The biaxial strain in the (100) plane at which the mean nearest-neighbour distance of ZrTi3O8 (P2/m) attains 1.995 Å, to within 0.001 Å, is to be determined. For this purpose, calculations are carried out with PBE using VASP. The settings open to calculation are restricted to -3, -1.5, 0, +1.5 and +3 %.

The first run, at 0 %, gives 1.991 Å. The value obtained so far is too low. Since stretching a crystal usually moves its atoms apart, the next run is made at +3 %, which gives 1.995 Å. The tolerance is thereby met, and no further runs are needed.